Among 9 crystals of two elements, one with a mean nearest-neighbour distance of 2.81 Å, within 0.03 Å, was sought. Each candidate was calculated in turn with r2SCAN in VASP.

Each candidate's mean atomic mass was known beforehand, as listed here.

```
candidate	structure	mean atomic mass (u)
NiHg3	Cu3Au type	165.1
RuB2	Pmmn	40.9
TiS2	rutile	37.3
NiCu5	C2/m	62.7
Hg3Sb	Fm-3m	180.9
Ti3Ni4	R-3	54.1
NaPt2	cubic Laves	137.7
Y2O3	P-42_1c	45.2
HfNi3	R-3m	88.6
```

The choice of the next candidate was guided by earlier results for crystals of two elements: in these, a higher mean atomic mass was mostly found together with a larger mean nearest-neighbour distance. First, Hg3Sb was calculated, giving 3.22 Å. To bring the value down, a lower mean atomic mass was needed. NaPt2, with a mean atomic mass of 137.7 u, came next and gave 2.81 Å. This crystal satisfied the target within the tolerance, and no further candidates were checked.